The aim is to find, among 10 crystals of space group P4/mmm, one whose volume per atom is 15.68 Å³ to within 0.70 Å³. Each candidate is calculated in turn with MACE-MPA-0, using MACE. For every candidate, the mean atomic mass is known in advance. Here they are:

| candidate | mean atomic mass (u) |
|---|---|
| TiMoC2 | 42.0 |
| TiMo | 71.9 |
| AgSbTe2 | 121.2 |
| Pt2TeSe | 149.2 |
| La2HfPbO6 | 76.0 |
| Li4SO | 12.6 |
| Mn6Zn2SeC | 55.1 |
| Pt6PbSb | 187.4 |
| TaMoC2 | 75.2 |
| LaPbBi2 | 191.0 |

In earlier results for crystals of space group P4/mmm, the ones whose mean atomic mass is higher mostly have a volume per atom that is larger, so the mean atomic mass is a useful guide here. We start with LaPbBi2, which gives a volume per atom of 31.60 Å³. The result is too high, so the next mean atomic mass should be lower. Mn6Zn2SeC has 55.1 u. It gives 14.34 Å³. The linear estimate from the last two results is a mean atomic mass of about 65.7 u. We take TiMo, at 71.9 u the nearest one left, and get 15.95 Å³. With that, the crystal we were after is found, after three runs.